# Selecting from crystals that contain silicon by longitudinal speed of sound

The question is which of 9 crystals that contain silicon reaches a longitudinal speed of sound of 8.23 km/s, with a tolerance of 0.10 km/s. Candidates are calculated individually with PBE in VASP.

The mean nearest-neighbour distance of each candidate is known from earlier calculations and is listed below.

| candidate | structure | mean nearest-neighbour distance (Å) |
|---|---|---|
| RuSi | P2_13 | 2.392 |
| NiMoSi | half-Heusler | 2.427 |
| SiGe2 | P3m1 | 2.432 |
| WMoSiN | Pmm2 | 2.277 |
| Si7C | P-43m | 2.138 |
| Li8SiGeO8 | Amm2 | 1.823 |
| Mg2Zn2SiGeO8 | Imm2 | 1.837 |
| Si3N4 | P6_3/m | 1.744 |
| PdSi | CsCl type | 2.653 |

The candidates are crystals that contain silicon. For such crystals that contain silicon, earlier results link a larger mean nearest-neighbour distance with a lower longitudinal speed of sound in most cases. The choice relies on this link. The first calculation, for Si3N4, yields a longitudinal speed of sound of 11.23 km/s. The result is too high, so the next candidate has a larger mean nearest-neighbour distance: WMoSiN, at 2.277 Å. It gives 6.07 km/s. Fitting a straight line to the last two points gives a target mean nearest-neighbour distance near 2.054 Å. Si7C, with 2.138 Å, is the nearest candidate left and gives 9.05 km/s. Result of the search: no match. To meet the target of 8.23 km/s, the wanted crystal should have a mean nearest-neighbour distance between 2.138 Å and 2.277 Å, judging from the computed values and the rule used to choose candidates. No untried candidate lies in this range. The best result was 9.05 km/s, for Si7C.